The aim is to find, among 9 sheets that contain bromine, one with an ionisation energy of 7.399 eV, within a tolerance of 0.040 eV. The calculations use PBE+D3(BJ) in VASP 6.6.1 and are done one candidate at a time.

The band gap of each candidate is known from earlier calculations and is listed below.

\begin{tabular}{lrr}
\hline
candidate & form & band gap (eV) \\
\hline
LiBiBr4 & 2 layers & 2.5 \\
Bi2BrClO2 & single layer & 2.6 \\
YBr3 & 2 layers & 3.8 \\
GdYBr6 & 2 layers & 2.3 \\
NaLiNb2Br12 & single layer & 1.5 \\
MoTe4Br & 2 layers & 0.9 \\
GaSBr & single layer & 1.4 \\
ZnSnBr6 & 2 layers & 1.9 \\
ZnGeBr6 & single layer & 1.5 \\
\hline
\end{tabular}

For sheets that contain bromine, earlier results suggest that a larger band gap usually comes with a higher ionisation energy, and the search follows this.

Starting with LiBiBr4, we obtain 6.946 eV. Since the value falls short of the target, Bi2BrClO2 was taken next because of its larger band gap of 2.6 eV. The result is 7.308 eV. The value lies below the target. The next candidate, YBr3, has a larger band gap of 3.8 eV and yields 7.403 eV. So this is the crystal that was looked for, and no further candidates need to be checked.